**Biaxial strain in the (010) plane as a control on the density of Zn4TeSeS2 (Pmm2)**

We sought the biaxial strain in the (010) plane at which the density of Zn4TeSeS2 (Pmm2) reached 5.20 g/cm³ to within 0.01 g/cm³, using PBEsol calculations in VASP. Runs were possible only at -3, -2, -1 and 0 %.

We started at -1 %, which gave 5.07 g/cm³.

Because stretching a crystal usually lowers its density, and the value so far was too low, we moved to -3 %. It gave 5.20 g/cm³.

That met the target. The final setting was -3 %, giving 5.20 g/cm³, after two runs.